**Locating a target lattice parameter b for Pd2Pt2Si3Ge (Pm) by scanning the pressure**

This work finds, by PET-OMat-S calculations with UPET, the pressure for which the lattice parameter b of Pd2Pt2Si3Ge (Pm) equals 3.4838 Å to within 0.0070 Å. Runs are available at 0, 5, 10, 15 and 20 GPa and at no intermediate values.

We start at 0 GPa and obtain 3.6262 Å.

Physical reasoning sets the next step: pressure usually shortens the lattice parameters. As the value is too high, the search continues at 10 GPa and obtains 3.5493 Å.

Following a straight line through the latest pair of runs points to roughly 18.5 GPa. The calculation at 20 GPa returns 3.4860 Å.

Since this matches the target of 3.4838 Å within the tolerance, no further runs are needed.